Which of these 10 crystals that contain aluminium has a formation energy of -0.30 eV/atom, within 0.04 eV/atom? We find out by running PET-OMat-S+D3(BJ) in UPET 0.3.1 on one candidate at a time. Earlier calculations tell us the volume per atom of all the candidates. Let us write them down.

```
candidate,structure,volume per atom (Å³)
Al3GaIn2Sb6,C2,30.9
ScAlInN3,C2/m,10.7
AlGaInP3,Cm,21.9
YScAlInN4,P2/m,11.6
Al2Ga2In2Sb5As,Pm,29.8
AlGaIn2Sb3As,Amm2,30.2
Al3Ga3As5P,P3m1,22.4
AlInAsP,Pm,24.1
Al4Se3S,R3m,23.7
AlInTe2,P-6m2,32.6
```

Earlier results for crystals that contain aluminium show that those with a larger volume per atom mostly have a higher formation energy. We use that to pick which candidate to try.

We start with Al4Se3S, and its formation energy comes out at -0.71 eV/atom. That lands too low. We choose Al3GaIn2Sb6, which has a larger volume per atom of 30.9 Å³, and get -0.04 eV/atom. The linear estimate from our last two results points to a volume per atom of about 28.1 Å³. We take Al2Ga2In2Sb5As, nearest at 29.8 Å³, and get -0.07 eV/atom. That lands too high. We choose AlInAsP, which has a smaller volume per atom of 24.1 Å³, and get -0.32 eV/atom. Here we find it: this is the crystal we are after.